## Looking among crystals that contain gold for a given elastic constant C12

Target: an elastic constant C12 of 100 GPa (tolerance 4 GPa) among 13 crystals that contain gold. I run PBEsol in the unnamed plane-wave code on one candidate after another. From earlier calculations I already have the formation energy of each candidate:

```
candidate     structure  formation energy (eV/atom)
AuPt               R-3m                        0.03
LaAuSi           P6_3mc                       -0.88
Fe6AuPt          P4/mmm                        0.05
CuAuPd2Sn          P3m1                       -0.13
Al2Au         CdI2 type                       -0.24
InAu2Pd           I-4m2                       -0.29
Sc3AuRu2         P4/mmm                       -0.69
BaAuSi2Ge          I4mm                       -0.47
Ga2Au      antifluorite                       -0.25
InAuPd     half-Heusler                       -0.11
Sc2AgAuO4         P-6m2                       -2.29
InCuAu2           P-6m2                        0.03
AlAu               R-3m                       -0.32
```

My choice follows earlier results for crystals that contain gold, in which a higher formation energy mostly came with a higher elastic constant C12.

Run 1 is Fe6AuPt, giving 165 GPa. Above target, so I go to LaAuSi, with a lower formation energy of -0.88 eV/atom, and get 76 GPa. Linear estimate: a formation energy of about -0.63 eV/atom. Among the remaining crystals Sc3AuRu2 comes closest at -0.69 eV/atom. It gives 103 GPa. This is the crystal sought. Search finished after three runs.